Selecting one of the crystals that contain strontium by its shear modulus

I looked for a crystal among 12 crystals that contain strontium with a shear modulus of 19.8 GPa, within 2.0 GPa, calculating the shear modulus for one candidate at a time with WC in SIESTA. The formation energy of each candidate is known from earlier calculations and is listed below.

<table>
<tr><th>candidate</th><th>structure</th><th>formation energy (eV/atom)</th></tr>
<tr><td>SrSi2</td><td>CdI2 type</td><td>-0.4787</td></tr>
<tr><td>SrSb2O6</td><td>P-31m</td><td>-1.9076</td></tr>
<tr><td>Sr3PbO4</td><td>Pm-3m</td><td>-2.5266</td></tr>
<tr><td>BaSrTiSnO6</td><td>F-43m</td><td>-2.8611</td></tr>
<tr><td>SrCaPBr</td><td>P4/mmm</td><td>-1.6045</td></tr>
<tr><td>Sr2AsBr</td><td>R-3m</td><td>-1.7956</td></tr>
<tr><td>SrGaCuP2</td><td>I-4m2</td><td>-0.6019</td></tr>
<tr><td>SrCaPI</td><td>P4/mmm</td><td>-1.3638</td></tr>
<tr><td>Sr2TiPbO6</td><td>Fm-3m</td><td>-2.6133</td></tr>
<tr><td>Sr2ZrPbO6</td><td>P4/mmm</td><td>-2.5593</td></tr>
<tr><td>Sr3SnO</td><td>Pm-3m</td><td>-1.7531</td></tr>
<tr><td>SrBiSbO6</td><td>P312</td><td>-1.6595</td></tr>
</table>

In earlier results for crystals that contain strontium, the ones whose formation energy is higher mostly have a shear modulus that is lower. This trend, which I apply only within crystals that contain strontium, guided the choice. The shear modulus of SrCaPBr, the first candidate, is 28.4 GPa. To bring the result down, I turned to SrCaPI, which has a higher formation energy of -1.3638 eV/atom. Its result is 24.1 GPa. Because this is too high, I picked SrGaCuP2 next, with a higher formation energy (-0.6019 eV/atom). The calculation yields 20.9 GPa. This crystal is therefore the one I was looking for.